## Search among crystals that contain gallium for a specified minimum direct gap

To find which of 17 crystals that contain gallium has a minimum direct gap of 3.19 eV within 0.10 eV, calculations with rSCAN in VASP 6.6.1 were carried out candidate by candidate. Prior to these calculations, the structures were relaxed with r2SCAN. The candidates are listed below together with their known mean atomic mass.

```
candidate   structure  mean atomic mass (u)
GaIn5N6            R3                  60.7
GaAl3N4          Pmm2                  25.8
AlGa3Sb4         P3m1                  90.4
Ga3AlAs4         P3m1                  67.0
GaB2N3           Imm2                  22.2
YSc4GaN6           Cm                  35.2
GaIn3Cd2O8       R-3m                  54.8
Ga2BSbAs2       I-4m2                  70.3
Ga3AlN4          P3m1                  36.5
AlGaIn6N8        P3m1                  56.1
GaIn4BP6           Cm                  60.5
GaPO4            Pnma                  27.4
Mg2GaIn3O8       R-3m                  42.2
ScGa2InO6          R3                  39.5
GaIn3Te2S2       F222                  91.7
GaAlN2           P3m1                  31.2
Ba3Ga2O6       I4/mmm                  58.9
```

The selection was guided by earlier results for crystals that contain gallium, in which a higher mean atomic mass is mostly accompanied by a smaller minimum direct gap.

1. A value of 2.78 eV was obtained for the first candidate, Ga3AlN4.
2. A crystal with a lower mean atomic mass was needed after this low value, and GaAlN2, at 31.2 u, was calculated, giving 3.25 eV.

This crystal was therefore identified as the one sought, after two runs.